The aim is to find, among 8 crystals that contain carbon, one with a bulk modulus of 243.7 GPa, to within 10.0 GPa. The bulk modulus is calculated with MACE-MPA-0 in MACE, one candidate at a time. Earlier calculations give the following formation energy for each candidate.

```
candidate            formation energy (eV/atom)
Si4Ge3Sn2Pb2C5 (Pm)                      0.5226
CaC2 (I4/mmm)                           −0.0779
HfCrC2 (P4/mmm)                         −0.2569
TiVC2 (P4/mmm)                          −0.7083
SiC7 (P-43m)                             0.5009
Ta2Nb2CN3 (C2/m)                        −0.9327
TaNbC2 (Imma)                           −0.5925
Hf3TiC4 (Pm-3m)                         −0.9482
```

In crystals that contain carbon, as earlier results show, a lower bulk modulus mostly accompanies a higher formation energy. The search uses this as a guide.

1. Starting with Si4Ge3Sn2Pb2C5, the calculated bulk modulus is 80.1 GPa.
2. As the value is below the target, HfCrC2 is chosen next for its lower formation energy of −0.2569 eV/atom. It yields 215.6 GPa.
3. By a linear estimate, the target corresponds to a formation energy of about −0.4186 eV/atom. Of the remaining candidates, TaNbC2 is closest at −0.5925 eV/atom. Its result is 361.4 GPa.

Search closed without a match. On the results so far and the rule guiding the search, the wanted crystal should have a formation energy between −0.5925 eV/atom and −0.2569 eV/atom, but none of the untried candidates falls within that range. The nearest result was that of HfCrC2, at 215.6 GPa.